## Matching the lattice parameter a of Mo (bcc) to a target value through the pressure

The aim is a lattice parameter a of 3.105 Å for Mo (bcc), within 0.001 Å. The pressure required is searched for with PBEsol in VASP 6.6.1. No settings other than 0, 2.5, 5 and 7.5 GPa were considered in the runs.

The first calculation, at 0 GPa, results in 3.131 Å.

So far the value is too high. 2.5 GPa is tried next, since pressure usually shortens the lattice parameters. It gives 3.122 Å.

The target is estimated at about 7.2 GPa by a straight line through the last two points. A run at 7.5 GPa, the nearest available setting, gives 3.105 Å.

With this, the tolerance is satisfied. In total, three runs were made.